Using PBEsol in VASP, we calculate the formation energy of 11 crystals that contain magnesium one by one until one reaches -1.8159 eV/atom within 0.0800 eV/atom. From earlier calculations, the volume per atom of each candidate is known:

<table>
<tr><th>candidate</th><th>volume per atom (Å³)</th></tr>
<tr><td>Mg2Au3 (P-3m1)</td><td>19.58</td></tr>
<tr><td>MgZn2O3 (C2/m)</td><td>9.62</td></tr>
<tr><td>MgNi4Si2Pb (P-6m2)</td><td>13.62</td></tr>
<tr><td>Li2Mg (cubic Laves)</td><td>19.58</td></tr>
<tr><td>MgGeO3 (Cm)</td><td>10.82</td></tr>
<tr><td>Mg6AuPd (P4/mmm)</td><td>18.38</td></tr>
<tr><td>Mg2Zn2CdO5 (Cm)</td><td>12.62</td></tr>
<tr><td>Mg2SiO4 (spinel)</td><td>9.41</td></tr>
<tr><td>MgZrInRu (P4mm)</td><td>18.75</td></tr>
<tr><td>MgAu (CsCl type)</td><td>17.27</td></tr>
<tr><td>Mg2Sn (P6_3/mmc)</td><td>22.42</td></tr>
</table>

The choice follows a trend in earlier results for crystals that contain magnesium: a larger volume per atom usually comes with a higher formation energy.

1. Our first calculation, on Mg2SiO4, returns -2.8803 eV/atom.
2. Since the value lies below the target, we choose a larger volume per atom and calculate MgNi4Si2Pb (13.62 Å³), which gives -0.3707 eV/atom.
3. A linear estimate from the last two results suggests a volume per atom of about 11.20 Å³. Among those left, MgGeO3 is closest with 10.82 Å³. Its result is -2.0466 eV/atom.
4. A linear estimate from the last two results suggests a volume per atom of about 11.21 Å³. Among those left, Mg2Zn2CdO5 is nearest, at 12.62 Å³. Its result is -1.8654 eV/atom.

With this result the search finds its crystal and stops after four runs.